### Finding the biaxial strain in the (111) plane that gives Ti (fcc) its target volume per atom

The question for Ti (fcc) is at which biaxial strain in the (111) plane its volume per atom reaches 17.84 Å³, within 0.03 Å³. We answer it with MEAM calculations in LAMMPS 22 Jul 2025. The settings available for runs are -0.8, 0, +0.8 and +1.6 %, and only those.

We start at −0.8 % and get 17.46 Å³. So far the result is too low. We know that stretching a crystal usually gives it more volume, so that points to +0.8 % as the next setting. It gives 17.83 Å³. The search ends here, since this is within the tolerance. Total: two runs.